Here 12 crystals that contain titanium are screened for a density of 2.2 g/cm³, within 0.2 g/cm³. The density of each candidate is computed separately with PBE in the unnamed code.

The following table lists the mean atomic mass, which is known for every candidate.

| candidate | structure | mean atomic mass (u) |
|---|---|---|
| TiMoSe4 | P-43m | 76.62 |
| Ti4Ta | P6_3/mmc | 74.48 |
| TiB2 | P6_3/mmc | 23.16 |
| TiC | I4mm | 29.94 |
| Ti3SiC2 | P6_3/mmc | 32.62 |
| Ti3WN4 | Pm-3m | 47.93 |
| TiAs | CsCl type | 61.39 |
| Hf3TiO3 | P4/mmm | 90.19 |
| Li2TiO2 | P4/mmm | 18.75 |
| Ti3Mo2Te3 | P4mm | 89.79 |
| TiNi3C | P4mm | 47.19 |
| CsTi2 | CdI2 type | 76.21 |

Within crystals that contain titanium, earlier results show a trend. Those whose mean atomic mass is higher mostly have a density that is higher. This trend guides which candidate is taken next.

The search starts with TiMoSe4, which gives 4.6 g/cm³.

Since the result is too high, TiNi3C is chosen next for its lower mean atomic mass of 47.19 u. It yields 7.1 g/cm³.

The result for TiNi3C runs against the expected trend. Thus the mean atomic mass is not the only factor. Since the result lies above the target, a crystal with a lower mean atomic mass is taken next: Li2TiO2, at 18.75 u, which gives 2.3 g/cm³.

This value is within the tolerance. The search thus ends after three runs with this crystal.